**Single layers that contain iodine: selection by electron affinity**

One of 10 single layers that contain iodine is to be found whose electron affinity is 4.01 eV, to within 0.04 eV. PBE calculations in Quantum ESPRESSO 7.5 treat one candidate at a time.

Each candidate's mean nearest-neighbour distance, as found in earlier calculations, is given in the table.

```
candidate  mean nearest-neighbour distance (Å)
BiSbI6                                    3.07
CrI2Cl                                    2.56
IO3                                       1.88
NiI2                                      2.74
BiI3                                      3.12
CrI3                                      2.74
BiSbI2Br4                                 2.91
CdI2                                      3.04
InI3                                      2.96
HgI2                                      2.86
```

For single layers that contain iodine, a larger mean nearest-neighbour distance has mostly gone with a smaller electron affinity in earlier results, and the choice follows this.

The first candidate is HgI2. Its electron affinity comes out as 4.43 eV.

The value exceeds the target, so the choice moves to a larger mean nearest-neighbour distance. BiSbI6 (3.07 Å) gives 4.03 eV.

This matches the target of 4.01 eV, so this crystal is the one sought. The search ends after two runs.